It was to be found at which strain along [001] under uniaxial stress the mean nearest-neighbour distance of TiAl3 (I4/mmm) comes to 2.7018 Å, within 0.0005 Å. For this, calculations were run with PBEsol in VASP. No runs can be made at settings other than -0.8, 0, +0.8 and +1.6 %.

The search was started at +1.6 %, where 2.6919 Å was obtained. Since the first run already used an extreme setting and its value came out too low, the search could only continue in one direction. The next run was made at +0.8 %, which gave 2.6948 Å.

From a straight line through the last two runs, the target is expected at about -1.13 %. The closest available setting is -0.8 %, and it gave 2.7016 Å. The target of 2.7018 Å is met within the tolerance, so no further runs were needed.